Search for a target volume per atom among crystals of three elements

This search aims to identify, among 14 crystals of three elements, one whose volume per atom equals 9.284 Å³ within 0.800 Å³. The volume per atom of each candidate is computed individually with r2SCAN+D3(BJ) in the unnamed code. The following table lists the candidates with their previously known mean atomic mass.

| candidate | mean atomic mass (u) |
|---|---|
| MgAl2O4 (spinel) | 20.32 |
| WMoTe4 (Cm) | 131.70 |
| TaSnS4 (P-6m2) | 71.32 |
| Hg3SeS2 (Imm2) | 124.14 |
| Sb4Se3S3 (P2/m) | 82.01 |
| BaWS4 (I4_1/a) | 74.90 |
| H7C11N (P2_1/c) | 8.06 |
| W2MoSi6 (C222) | 70.24 |
| La2ReO5 (P4/n) | 68.00 |
| HfSiS4 (I4_1/amd) | 55.80 |
| ScAgO2 (R-3m) | 46.21 |
| LiCuS (half-Heusler) | 34.18 |
| GaInSb2 (R3m) | 107.02 |
| Nb2As3P (Cm) | 73.59 |

The choice of the next candidate is guided by earlier results for crystals of three elements, in which a higher mean atomic mass is mostly accompanied by a larger volume per atom.

The first calculation concerns Hg3SeS2. Its volume per atom comes out at 26.727 Å³.

The result lies above the target. Moving to a lower mean atomic mass, the next candidate is LiCuS (34.18 u), which gives 13.715 Å³.

Since the value exceeds the target, the next candidate should have a lower mean atomic mass. The calculation for H7C11N, whose mean atomic mass is 8.06 u, gives 9.056 Å³.

This crystal is therefore the one sought, and the search ends here.